Pressure as a control on the change in volume per atom of CaOsSeO2 (P4/mmm)

Calculations with PBE in VASP are used to determine the pressure at which CaOsSeO2 (P4/mmm) has a change in volume per atom of −2.81 %, to within 0.40 %. No settings other than 3, 6, 9 and 12 GPa were considered in the runs.

We begin at 9 GPa, where the calculation yields −7.97 %.

This is too low, and a single run does not show which way to go, so a second run is made at 6 GPa. It gives −5.52 %.

From a linear estimate based on the last two runs, the target should lie near 2.7 GPa. A run at the nearest available setting, 3 GPa, gives −2.89 %.

With the result now inside the tolerance, the search ends. It required three runs in all.